## Selection among crystals that contain magnesium by density

Among 9 crystals that contain magnesium, we seek a crystal whose density equals 2.76 g/cm³ to within 0.20 g/cm³. Candidates are calculated one after the other with PBEsol, using GPAW.

Known values of the mean atomic mass for the candidates are as follows.

```
candidate              mean atomic mass (u)
Mg3ZnS4 (P-43m)                          33
MgSiO3 (C2/m)                            20
MgPdO2 (R-3m)                            41
MgAgBi (half-Heusler)                   114
MgZnCd2Se4 (Cm)                          79
MgSc2O4 (spinel)                         25
BaCaMg4P4 (P2/m)                         40
Mg6SeS5 (P3m1)                           32
MgZnO2 (Cm)                              30
```

Within crystals that contain magnesium, those with a higher mean atomic mass have in earlier results mostly shown a higher density. The next candidate is chosen with this in mind.

1. The first candidate is Mg3ZnS4, whose density comes out as 2.55 g/cm³.
2. Being below the target, the result points to a crystal with a higher mean atomic mass. For MgPdO2, with 41 u, the calculation gives 6.49 g/cm³.
3. The value lies above the target. Choosing a lower mean atomic mass, the next candidate is BaCaMg4P4 at 40 u, giving 2.88 g/cm³.

The crystal sought has thereby been found, after three runs in total.